## ZrHf2NbN4 (Cmmm): adjusting strain along [001] under uniaxial stress to reach a chosen volume per atom

At which strain along [001] under uniaxial stress does ZrHf2NbN4 (Cmmm) have a volume per atom of 11.045 Å³, within 0.010 Å³? We answer this question with PBEsol calculations in the unnamed code. We can only run the calculations at -4.5, -3, -1.5 and 0 %.

At 0 %, our first run yields 11.263 Å³. The current value is too high, and stretching a crystal usually gives it more volume. The next setting is therefore -3 %. It returns 11.119 Å³.

From a linear estimate based on the last two runs, we expect the target near -4.5 %. We run at -4.5 %, the closest available setting, and obtain 11.047 Å³. This lies within the tolerance of the target, so the search ends after three runs.

To keep track of the steps, the table below sets out every run in the order in which it happens.

```json
[
  {"strain (%)": 0, "volume per atom (Å³)": 11.263},
  {"strain (%)": -3, "volume per atom (Å³)": 11.119},
  {"strain (%)": -4.5, "volume per atom (Å³)": 11.047}
]
```